The aim is to find, among 13 crystals of space group P3m1, a crystal with a maximum zone-centre phonon frequency without LO shift of 309.41 cm⁻¹, allowing 20.00 cm⁻¹. Calculations with PET-OMAD-S in UPET are done for one candidate after another.

Each candidate's bulk modulus is known from earlier calculations. These values are shown below.

| candidate | bulk modulus (GPa) |
|---|---|
| ZrTa3Nb4N8 | 291.53 |
| Cd2Hg2SeS3 | 56.35 |
| AlGaIn4N6 | 144.71 |
| Zn2CdTeSe2 | 52.71 |
| Ta4NbWC6 | 308.65 |
| MgBeCdS3 | 63.92 |
| ScAl2N3 | 171.83 |
| AlWAsC | 146.23 |
| HfTa2CN2 | 275.81 |
| CaAl2GaAs | 53.91 |
| NbWC | 250.23 |
| HfWC | 222.17 |
| Si5Ge4Sn3 | 63.37 |

The choice of candidates is guided by earlier results for crystals of space group P3m1, in which a higher bulk modulus usually came with a higher maximum zone-centre phonon frequency without LO shift.

A first calculation on ZrTa3Nb4N8 yields 658.88 cm⁻¹.

Since the value is too high, we move to a crystal with a lower bulk modulus, namely MgBeCdS3 at 63.92 GPa. Its result is 582.85 cm⁻¹.

Being above the target, this result leads us to Zn2CdTeSe2, which has a lower bulk modulus of 52.71 GPa. The calculation returns 222.72 cm⁻¹.

Since the value is too low, we move to a crystal with a higher bulk modulus, namely Si5Ge4Sn3 at 63.37 GPa. Its result is 438.14 cm⁻¹.

As the value is too high, the next candidate should have a lower bulk modulus. For CaAl2GaAs, with 53.91 GPa, the calculation gives 317.07 cm⁻¹.

This crystal is therefore the one being looked for, and the search stops.